**A search among crystals of four elements for a given band gap**

To find a crystal among 12 crystals of four elements whose band gap equals 2.65 eV within 0.10 eV, we calculated the band gap candidate by candidate using HSE06 in VASP. Structural relaxation had been carried out separately with PBE before the properties were computed. The mean atomic mass of each candidate is already known and is listed in the following table.

| candidate | mean atomic mass (u) |
|---|---|
| ScAlBN3 (P3m1) | 21 |
| BaSr2Ti3O9 (P-3m1) | 40 |
| ScAl2InN4 (P3m1) | 34 |
| AlFe2BiO6 (R3) | 44 |
| TaNb4C2N3 (P-6m2) | 62 |
| Sr3Ti2PbO9 (P4/mmm) | 47 |
| TaV2SbO10 (Pm) | 40 |
| Cs2InCuI6 (Fm-3m) | 121 |
| Zr2HfTiO8 (P1) | 45 |
| Ba2RuSnO6 (P4/mmm) | 59 |
| Y4TeSeO4 (Cmmm) | 63 |
| MgZnCdTe3 (P3m1) | 97 |

Among crystals of four elements, earlier results indicate that a higher mean atomic mass is mostly accompanied by a smaller band gap. This relation was used to select the next candidate. The initial calculation, for Sr3Ti2PbO9, gives 1.58 eV. As the value lies below the target, the search continued with ScAl2InN4, which has a lower mean atomic mass of 34 u and gives 2.72 eV. With agreement within the tolerance, this crystal is the one sought, found after two runs.